## Elastic constant C12 across crystals of three elements: locating a wanted value

This search goes through 11 crystals of three elements to find one whose elastic constant C12 is 100.98 GPa, within 6.00 GPa. Candidates are run one at a time with SevenNet-l3i5 in SevenNet.

Earlier calculations give the volume per atom of each candidate, listed in the table below.

```
candidate     structure  volume per atom (Å³)
Ta2BP              R-3m                 14.15
CdFe2Ru         Heusler                 14.71
ZrSiC2              R3m                 13.91
TiPbN2            P-6m2                 14.67
TiAl2Ni            P3m1                 14.89
Ba2CuS3             P-6                 35.51
GeSnSe2          P4/mmm                 25.51
Nb2Co9Mo            R3m                 11.94
Hf4H7O            P-43m                  9.53
Mn2Ag3Pd3          I4mm                 16.16
AlCoNi     half-Heusler                 13.37
```

For crystals of three elements, earlier results suggest that the elastic constant C12 is mostly lower when the volume per atom is larger. The choice of candidates follows this trend.

1. Our first calculation, for ZrSiC2, gives an elastic constant C12 of 109.21 GPa.
2. That is too high, so the next candidate has a larger volume per atom: TiAl2Ni, with 14.89 Å³. It gives 98.04 GPa.

Its result is within the tolerance, so the search stops here with this crystal as the answer.